Finding the biaxial strain in the (100) plane that gives SrEuTi2O6 (I-42m) a target mean nearest-neighbour distance

At which biaxial strain in the (100) plane does the mean nearest-neighbour distance of SrEuTi2O6 (I-42m) come to 2.108 Å, within 0.001 Å? Calculations with MACE-MPA-0 in MACE answer this. The data set covers -1, 0, +1 and +2 % and no intermediate settings.

Starting at +2 % gives a value of 2.122 Å.

It is known that stretching a crystal usually moves its atoms apart. With the current value too high, the next setting is +1 %, and it gives 2.115 Å.

Drawing a straight line through the last two results puts the target near 0.0 %. The closest setting on offer, 0 %, gives 2.108 Å.

With the target of 2.108 Å met within the tolerance, the search ends.